## Selecting from crystals that contain chlorine by density of states near the Fermi level

Using TPSS in VASP, candidates from 8 crystals that contain chlorine are calculated one after another to find a density of states near the Fermi level of 0.28 states/eV per atom, within 0.02 states/eV per atom. Structures used here come from an earlier relaxation with PBEsol.

The following table gives the mean atomic mass of each candidate, which is already known.

```
candidate,structure,mean atomic mass (u)
GeSnSbCl,Amm2,87
AuSbAsCl,R3m,107
SnPbSbCl,Amm2,121
EuLuCl6,P-6,67
SmLuCl6,P-6,67
CdSnSbCl,Amm2,97
Hg2AsCl,P3m1,128
K2TaCl6,Fm-3m,52
```

For crystals that contain chlorine, earlier results point to a link: a higher mean atomic mass usually comes with a lower density of states near the Fermi level. The search uses this as a guide.

The search opens with SnPbSbCl, which gives 0.32 states/eV per atom.

With the result too high, Hg2AsCl is chosen for its higher mean atomic mass of 128 u. It yields 0.27 states/eV per atom.

This crystal is the one the search was looking for, found after two runs.